We have 13 crystals of space group Cm. We want one with a density of states near the Fermi level of 0.38 states/eV per atom, give or take 0.01 states/eV per atom. Each candidate is calculated separately with PBE in GPAW. Before these calculations, the structures were relaxed. The method used for that step was r2SCAN. Each candidate has a known mean atomic mass. The following table lists them.

```
candidate	mean atomic mass (u)
MoAsP	67
NbW2Si5Ge	75
TaW2N3	98
Si5GePb2	78
Nb3WC2	81
NbW2Si5Sn	80
TaNb2N3	68
NbVW2Si5	72
SiC	20
NbPdW2Si5	79
Si3Sn2	64
TaNbW2Si5	87
Si4GeSn3	68
```

The mean atomic mass is a good guide here. For crystals of space group Cm, earlier results show that a higher mean atomic mass mostly means a higher density of states near the Fermi level. We choose candidates with this in mind.

The first candidate is Si3Sn2. Its density of states near the Fermi level comes out as 0.05 states/eV per atom. The value lies below the target. The next candidate should have a higher mean atomic mass. TaW2N3 has 98 u, and it gives 0.44 states/eV per atom. A straight line through the last two results puts the target at a mean atomic mass of about 93 u. Of the remaining candidates, TaNbW2Si5 comes nearest (87 u), and it gives 0.39 states/eV per atom. That is a match. The crystal meets the target of 0.38 states/eV per atom, and the search ends after three runs.